ZrO2 (P2_1/c): setting the mean nearest-neighbour distance by means of share of Zr replaced by W

The share of Zr replaced by W is varied until the mean nearest-neighbour distance of ZrO2 (P2_1/c) equals 2.024 Å to within 0.001 Å. Each run is a calculation with r2SCAN in the unnamed plane-wave code. The set of admissible settings is restricted to 0, 25, 50, 75 and 100 %.

An initial calculation at 75 % yields 2.027 Å. The target has been exceeded. A second point is needed to determine the direction, so a run at 25 % follows, giving 2.053 Å.

Reversing the direction of the search, the next run is made at 100 %. It gives 2.024 Å. As this lies within the tolerance, the search terminates here.